Tuning the volume per atom of CdHg3Te2S2 (P4/mmm) through the pressure

For CdHg3Te2S2 (P4/mmm), the goal is a volume per atom of 23.8 Å³, with a tolerance of 0.2 Å³. The setting to vary is the pressure, and each run is a PBE calculation in VASP. The available runs cover 0, 1.5, 3 and 6 GPa and nothing in between.

The search opens at 0 GPa, where the result is 25.6 Å³. It is known that pressure lowers the volume per atom. With the current value too high, the search moves to 3 GPa and obtains 24.4 Å³. The result is closer, but not yet at the target, so we continue to 6 GPa and get 23.4 Å³. Between 3 GPa and 6 GPa, neighbours among the available settings, the results bracket the target of 23.8 Å³ without either landing inside the tolerance. 6 GPa comes closest, at 23.4 Å³. Linear interpolation places the target at about 4.8 GPa.

Here are all the runs from this search, in the order they were carried out.

```
pressure (GPa)  volume per atom (Å³)
0                               25.6
3                               24.4
6                               23.4
```